Target: a density of 5.33 g/cm³ for TiTaAl6 (Cmmm), within 0.02 g/cm³. Variable: biaxial strain in the (010) plane. Method: PBE in GPAW. Runs are possible only at the following settings: -3, -1.5, 0, +1.5 and +3 %.

At -1.5 %, the first calculation yields 5.20 g/cm³. So far the result is too low. It is known that stretching a crystal usually lowers its density. The next setting is therefore -3 %, and it yields 5.33 g/cm³. The result matches 5.33 g/cm³ within the tolerance. The search ends here.